Sought: the biaxial strain in the (0001) plane that gives Al2GaAsP2 (P3m1) a minimum direct gap of 0.983 eV ± 0.030 eV. Method: LDA. Program: CP2K. Calculations are available only at 0, +1, +2 and +3 %.

An initial calculation at 0 % gives 1.549 eV. Run 1 was placed at a boundary setting and returned a value above the target. All remaining candidates lie on one side of it. The next run, at +1 %, returned 1.432 eV. The target has not yet been reached in this direction. At +2 %, further on, the value is 1.202 eV. The straight line through the previous two results meets the target at roughly +3.0 %, so the next run is at +3 %, the closest setting available. It gives 0.987 eV. This is within the tolerance of the target, and the search ends.

Runs are tabulated below in the sequence in which they were performed.

```
strain (%)  minimum direct gap (eV)
0                             1.549
1                             1.432
2                             1.202
3                             0.987
```